This part of the data set records a search for the biaxial strain in the (0001) plane that brings the density of states near the Fermi level of Pt6RhIr (P-6m2) to 1.61 states/eV per atom, to within 0.01 states/eV per atom, using calculations with PBEsol in the unnamed plane-wave code. The settings available for runs are -3.6, -2.4, -1.2 and 0 %, and each run uses exactly one of them.

At 0 %, the starting point, the calculation yields 1.82 states/eV per atom. The search began at one end of the settings, where the result turned out too high. Only one direction was left open after that, and the following run, at -1.2 %, gave 1.71 states/eV per atom. From a straight line through the previous two points, the target should lie at about -2.3 %. The run at -2.4 %, the closest setting available, returns 1.61 states/eV per atom. As this lies within the tolerance of the target, the search ended at this point.

Each run mentioned in this section appears in the table below, arranged in the order of execution.

| strain (%) | DOS within 0.2 eV of the Fermi level (states/eV per atom) |
|---|---|
| 0 | 1.82 |
| -1.2 | 1.71 |
| -2.4 | 1.61 |